Which of 11 films that contain oxygen has an electron affinity of 7.0 eV, within 0.2 eV? The electron affinity is calculated for one candidate at a time with LDA in VASP 6.6.1. All calculations start from structures relaxed with PBEsol. Earlier calculations provide the band gap of every candidate. The table shows them.

\begin{tabular}{lrrr}
\hline
candidate & crystal structure & film & band gap (eV) \\
\hline
SnO2(001) & Pa-3 & 10.2 Å & 0.685 \\
LiTaO3(11-20) & R3c & 10.3 Å & 3.441 \\
AlGaO3(11-20) & R-3 & 7.3 Å & 2.292 \\
MgSnO3(11-20) & R-3 & 7.9 Å & 1.333 \\
Sc2InCu3O6(11-20) & – & 10 Å, In at the surface & 0.993 \\
ScGaHgO4(11-20) & R3m & 5.0 Å & 2.372 \\
Si2N2O(010) & Cmc2\_1 & 5.5 Å & 2.573 \\
TeO2(101) & P4\_12\_12 & 8.1 Å & 2.298 \\
NaLaO2(11-20) & R-3m & 7.3 Å & 2.460 \\
ThSiO4(110) & – & 13 Å, O at the surface & 4.218 \\
BaCaZr2O6(100) & Imm2 & 11.7 Å & 3.780 \\
\hline
\end{tabular}

Earlier results for films that contain oxygen show that a larger band gap mostly goes with a smaller electron affinity. This guides the choice among the candidates. First comes NaLaO2(11-20), with an electron affinity of 1.6 eV. The value is too low. So the next pick is SnO2(001), whose band gap is smaller, at 0.685 eV. It gives 7.0 eV. Its value meets the target of 7.0 eV. This is the crystal that was looked for.